At which strain along [11-20] under uniaxial stress does the volume per atom of SiGe (R-3m) come to 21.166 Å³, within 0.020 Å³? Calculations with Tersoff in LAMMPS 22 Jul 2025 answer this. Only the settings -2, -1, 0, +1 and +2 % are available for this search.

At 0 %, the first calculation gives 21.280 Å³. So far the result is too high, and stretching a crystal usually gives it more volume. The next run therefore uses −1 % and yields 21.162 Å³. This meets the target of 21.166 Å³ within the tolerance, so no further run follows. An interpolation between the runs puts the exact value of 21.166 Å³ near −0.97 %.